At what pressure does the lattice parameter b of Na3Y3Se5S (Cm) come to 12.11 Å (within 0.01 Å)? To find out, we ran PBEsol calculations in the unnamed code. The available settings are 0, 1, 2 and 4 GPa, and no others can be run.

Starting at 0 GPa, we get 12.18 Å.

We know that pressure usually shortens the lattice parameters. With the current value too high, that points toward 1 GPa, which comes out at 12.11 Å. This falls inside the tolerance, so the search is finished.